The target is a maximum zone-centre phonon frequency without LO shift of 494.17 cm⁻¹ for Si5Ge (Imm2), with a tolerance of 0.40 cm⁻¹. We vary the strain along [001] under uniaxial stress and calculate each setting with PBEsol in GPAW. Only the settings 0, +1, +2 and +3 % can be computed, and the search is restricted to these values.

The search begins at 0 %, with a result of 500.10 cm⁻¹. Because the first run already sat at the end of the range and came out too high, every remaining setting lies on one side of it. We therefore continued with +1 % and obtained 497.28 cm⁻¹. From the last two runs, a linear estimate gives about +2.1 %. At +2 %, the nearest available setting, the result is 494.31 cm⁻¹. That is close enough to the target of 494.17 cm⁻¹, and the search stops after three runs.

The table below lists all of the runs described above, in the order in which they were made.

| strain (%) | max. phonon at Γ, no LO shift (cm⁻¹) |
|---|---|
| 0 | 500.10 |
| 1 | 497.28 |
| 2 | 494.31 |